## Finding the biaxial strain in the (001) plane at which Zn4Ni3Cu (I4/mmm) reaches a target density

Calculations with r2SCAN in VASP are used to determine the biaxial strain in the (001) plane at which the density of Zn4Ni3Cu (I4/mmm) equals 8.750 g/cm³, within a tolerance of 0.004 g/cm³. Each run must use one of the following settings: -0.8, 0, +0.8 and +1.6 %.

We begin at 0 % and obtain 8.798 g/cm³. Because the current value is too high and stretching a crystal usually lowers its density, the setting is moved accordingly. The run at +1.6 % gives 8.751 g/cm³. This result lies within the tolerance of the target, and the search ends here.